**On the strain along [0001] under uniaxial stress required for a target maximum zone-centre phonon frequency without LO shift in InP (wurtzite)**

Calculations with r2SCAN+D4 in the unnamed plane-wave code serve to establish the strain along [0001] under uniaxial stress at which InP (wurtzite) attains a maximum zone-centre phonon frequency without LO shift of 332.20 cm⁻¹, within 0.70 cm⁻¹. The available runs are restricted to the settings -1, 0, +1 and +2 %.

Starting at 0 %, the calculation returns 336.66 cm⁻¹. The value is too high, but one run alone does not indicate the direction of change, so a second run follows at +2 %, giving 327.04 cm⁻¹. A linear estimate from the last two runs places the target near +0.9 %. The closest setting available, +1 %, yields 331.96 cm⁻¹. This meets the target within the tolerance, and the search is concluded.